**Finding the share of B replaced by Al that gives BP (zinc blende) a chosen maximum zone-centre vibration frequency**

At which share of B replaced by Al does the maximum zone-centre vibration frequency of BP (zinc blende) come to 738.67 cm⁻¹, within 20.00 cm⁻¹? We answer this with PBEsol calculations in Quantum ESPRESSO 7.5. Only the following settings can be computed: 0, 33.3, 66.7 and 100 %.

We start at 66.7 %. The result is 680.44 cm⁻¹. This is too low. One run does not show which way to go. A second run at 33.3 % gives 734.21 cm⁻¹. This is close enough. The search is complete after two runs.